# Search among crystals of space group I4/mmm for a crystal with a specified mean nearest-neighbour distance

We searched 10 crystals of space group I4/mmm for a crystal whose mean nearest-neighbour distance equals 2.627 Å to within 0.030 Å, calculating one candidate at a time with r2SCAN+rVV10 in the unnamed code.

For all candidates, the mean atomic mass had been determined previously. The values are listed below.

| candidate | mean atomic mass (u) |
|---|---|
| NbF4 | 33.8 |
| AlCuPd2 | 75.8 |
| WSi2 | 80.0 |
| TaNi2Si2 | 70.9 |
| AlCuPt2 | 120.2 |
| NbNi2Si2 | 53.3 |
| YC2 | 37.6 |
| SrMnBi2 | 140.1 |
| ZrNi2Si2 | 53.0 |
| HfNi2Si2 | 70.4 |

Among crystals of space group I4/mmm, earlier results showed that the mean nearest-neighbour distance was mostly larger where the mean atomic mass was higher, and candidates were chosen accordingly. The initial candidate, HfNi2Si2, gave a mean nearest-neighbour distance of 2.366 Å. The result was too low, so a crystal with a higher mean atomic mass was chosen next: WSi2, with a mean atomic mass of 80.0 u. It gave 2.587 Å. The value was below the target. A crystal with a higher mean atomic mass, AlCuPt2 at 120.2 u, was calculated next and yielded 2.629 Å. This value agreed with the target of 2.627 Å within the tolerance, and the crystal was taken as the one sought.